The task is to find, among 8 crystals of space group P3m1, a crystal with a minimum optical phonon frequency of 97.49 cm⁻¹ to within 3.00 cm⁻¹. Each candidate is calculated in turn with r2SCAN in VASP 6.6.1. Values of the volume per atom from earlier calculations are available for all candidates and appear in the table that follows.

```json
[
  {"candidate": "Ga2SbAs3", "volume per atom (Å³)": 26.56},
  {"candidate": "Al2InBi3", "volume per atom (Å³)": 34.55},
  {"candidate": "ZrSiC2", "volume per atom (Å³)": 13.37},
  {"candidate": "AlInBiAs", "volume per atom (Å³)": 30.01},
  {"candidate": "ScAl2GaN4", "volume per atom (Å³)": 11.64},
  {"candidate": "MgHgTeSe", "volume per atom (Å³)": 31.43},
  {"candidate": "YScInN3", "volume per atom (Å³)": 12.91},
  {"candidate": "MgHg2Te2S", "volume per atom (Å³)": 31.46}
]
```

Among crystals of space group P3m1, a larger volume per atom has mostly gone with a lower minimum optical phonon frequency in earlier results, which helped direct the search.

The first calculation, for MgHg2Te2S, yields 14.89 cm⁻¹. To raise the result, we choose a crystal with a smaller volume per atom, ScAl2GaN4 at 11.64 Å³, which gives 95.57 cm⁻¹. Since this result lies within the tolerance, the crystal is the one sought, and no further candidates were needed.